Finding the share of Sb replaced by As that gives InSb (zinc blende) a target volume per atom

This search looks for the share of Sb replaced by As that brings the volume per atom of InSb (zinc blende) to 33.5 Å³, to within 0.3 Å³, using r2SCAN calculations in the unnamed code. The set of permitted settings is limited to 0, 25, 50, 75 and 100 %.

A first calculation at 0 % gives 35.2 Å³.

With the first run at an end of the range and its value too high, only one direction is left to explore. The workflow continues with 25 %: 33.5 Å³.

This is within the tolerance of the target, and the search ends after two runs.